This search goes through 15 crystals of four elements looking for an effective electron mass of 1.383 mₑ (tolerance 0.060 mₑ). Each candidate is calculated on its own, using r2SCAN in VASP.

For a start, here is the band gap of each candidate from earlier calculations.

| candidate | structure | band gap (eV) |
|---|---|---|
| AlCd2CuSe4 | I-4 | 0.9 |
| Cd12Te2SeS9 | P31m | 0.6 |
| Ti2ZnGeO6 | R3 | 1.6 |
| RbAlC2O6 | R-3 | 5.3 |
| Ba4ZrHf3S12 | P-1 | 1.5 |
| ScAl2GaN4 | P3m1 | 3.3 |
| MgZn2BeTe4 | P3m1 | 2.2 |
| ZnCd5SeS5 | P2 | 1.5 |
| BaSn2PbO6 | Pmm2 | 1.8 |
| MgCdS2O8 | Amm2 | 4.6 |
| Al4GaB3As8 | Cm | 0.8 |
| Sr3ZrHf2O9 | Cmmm | 4.1 |
| Li6VBr2Cl6 | Fm-3m | 2.6 |
| La2LuAl3O9 | P-3m1 | 3.9 |
| GaInCu2S4 | I-42m | 0.6 |

Among crystals of four elements, a larger band gap mostly goes with a larger effective electron mass in earlier results. We use that to guide the choice.

We started with AlCd2CuSe4. Its effective electron mass comes out at 0.111 mₑ.

Below target. Next is Sr3ZrHf2O9, with a larger band gap (4.1 eV). Result: 0.506 mₑ.

That falls short. Trying a larger band gap with RbAlC2O6 (5.3 eV) gives 1.401 mₑ.

This one fits 1.383 mₑ within the tolerance, so the search ends here after three runs.